### Which of the crystals that contain scandium has the wanted effective electron mass

Question: which of 13 crystals that contain scandium has an effective electron mass of 0.392 mₑ, within 0.020 mₑ? We calculate the effective electron mass with WC in FLEUR MaX-R8.1, one candidate at a time. The geometries come from an earlier relaxation with PBEsol, not from the method used for the values. Here is the minimum direct gap of each candidate, known from earlier calculations:

| candidate | minimum direct gap (eV) |
|---|---|
| YSc2InN4 (I-4m2) | 0.7 |
| ScTlF4 (P4/mmm) | 4.5 |
| YSc2InN4 (R-3m) | 1.5 |
| ScGaInN3 (Imm2) | 1.4 |
| ScInCu2O4 (P-3m1) | 1.1 |
| YSc4InN6 (Cm) | 1.1 |
| ScInN2 (I4_1/amd) | 1.8 |
| Sc2AlGaN4 (Pmmm) | 0.7 |
| Sc2AlN3 (P-3m1) | 1.8 |
| ScGa2InO6 (P-3m1) | 2.3 |
| Sc2GaN3 (P-3m1) | 2.0 |
| ScAl3N4 (P3m1) | 3.0 |
| ScNbO4 (Cmmm) | 2.2 |

Earlier results for crystals that contain scandium show that those with a larger minimum direct gap mostly have a larger effective electron mass. That guides the choice here. The first run, for YSc4InN6, gives 0.298 mₑ. The result is below the target, so we move to a larger minimum direct gap. YSc2InN4 (R-3m) has 1.5 eV and gives 0.385 mₑ. That settles it. This crystal is the one looked for.